Search over biaxial strain in the (10-10) plane for a target volume per atom in KNbO3 (R3m)

At what biaxial strain in the (10-10) plane does the volume per atom of KNbO3 (R3m) come to 12.72 Å³, within 0.03 Å³? To answer this, we carried out PBEsol calculations with VASP. Only the settings -2, -1, 0, +1 and +2 % are accessible in these calculations.

The first run, at 0 %, gives 12.83 Å³. Our value is too high. We know that stretching a crystal usually gives it more volume, so the next setting to try is -2 %, and it yields 12.56 Å³. A straight line through the last two runs reaches the target at about -0.8 %. The nearest available setting is -1 %, which gives 12.71 Å³. That result lies within the tolerance, so the search stops after three runs.